# Screening of crystals that contain zinc for a target band gap

The search concerns which of 14 crystals that contain zinc has a band gap of 6.8 eV to within 0.2 eV. Candidates are evaluated one by one using PBE0@PBE in GPAW 26.7.0. All calculations were carried out on structures previously relaxed with PBEsol. The candidates are listed below together with their known mean atomic masses.

| candidate | structure | mean atomic mass (u) |
|---|---|---|
| Zn6Te4SeS | P-4m2 | 84.5 |
| MgZnCd2Te3Se | P1 | 97.0 |
| Cs6ZnSnSe6 | Cm | 104.0 |
| MgZnO2 | Ima2 | 30.4 |
| Zn2Al3InO8 | R-3m | 32.5 |
| CaZnF4 | Cmmm | 30.2 |
| Mg2ZnCdO4 | Pm | 36.3 |
| ZnHgS2 | Pmn2_1 | 82.5 |
| Ca2ZnN2 | I4/mmm | 34.7 |
| ZnSnO3 | C2/m | 46.4 |
| ZnIn2O4 | spinel | 51.3 |
| ZnCdW2O8 | P2 | 56.1 |
| ZnAl2O4 | spinel | 26.2 |
| ZnTe | P6_222 | 96.5 |

In previous results for crystals that contain zinc, the mean atomic mass and the band gap tend to move in opposite directions, so a higher mean atomic mass is taken to indicate a smaller band gap when candidates are selected.

Calculation of the first candidate, Cs6ZnSnSe6, gives 3.2 eV. The result lies below the target, and the next candidate is therefore ZnSnO3, whose mean atomic mass is lower at 46.4 u. A value of 3.3 eV is obtained. A lower mean atomic mass is sought next because the value is too low, and ZnAl2O4, with a mean atomic mass of 26.2 u, gives 6.7 eV. This crystal is therefore the one sought, and the search was ended after three runs.